Tuning the mean nearest-neighbour distance of ZnCdO2 (P4/mmm) by thickness of a film with (110) faces

At which thickness of a film with (110) faces does the mean nearest-neighbour distance of ZnCdO2 (P4/mmm) come to 2.214 Å, within 0.002 Å? I used PBE calculations in VASP 6.6.1 to find out. The answer has to come from runs at 4.6, 6.9, 9.2 and 11.5 Å, as I cannot run at any other setting.

I started at 6.9 Å, which gives 2.196 Å. This is below the target. To learn which way to go, I made a second run at 9.2 Å and obtained 2.198 Å. Not yet far enough, though in the right direction. At 11.5 Å the result is 2.215 Å. With this result the search is finished, after three runs in total.

The following table repeats each run described above, in the sequence in which it was made.

| thickness (Å) | mean nearest-neighbour distance (Å) |
|---|---|
| 6.9 | 2.196 |
| 9.2 | 2.198 |
| 11.5 | 2.215 |